### Screening crystals that contain silicon for a target transverse speed of sound

The search covers 12 crystals that contain silicon, looking for one with a transverse speed of sound of 2.147 km/s, within 0.050 km/s. Each candidate is calculated separately with SevenNet-l3i5 in SevenNet.

Earlier calculations supply one number per candidate, the mean nearest-neighbour distance:

| candidate | structure | mean nearest-neighbour distance (Å) |
|---|---|---|
| Ni6Ir2Si3Ge | Pm | 2.324 |
| FeCoNiSi6 | Imm2 | 2.309 |
| PtSi4 | Ccce | 2.421 |
| W2SiGeO8 | I-4 | 1.814 |
| LiNi2Si | P6_3/mmc | 2.351 |
| Si7Ge3Pb2 | Cm | 2.486 |
| TaVSiC | R3m | 2.211 |
| Mo2SiC | P-6m2 | 2.293 |
| Ta2W2Si7Ge | Pm | 2.637 |
| TiSi2GeN4O2 | P1 | 1.711 |
| Hf4Si2GeSnO16 | P-4m2 | 1.810 |
| CoNiRuSi6 | I4mm | 2.336 |

Among crystals that contain silicon, a larger mean nearest-neighbour distance has mostly gone with a lower transverse speed of sound in earlier results, and the search uses this to pick candidates.

First up is TaVSiC, which gives 2.659 km/s.

The value is above the target, so the next choice is PtSi4, with a larger mean nearest-neighbour distance of 2.421 Å, and it gives 2.137 km/s.

This crystal meets the target, and the search stops here.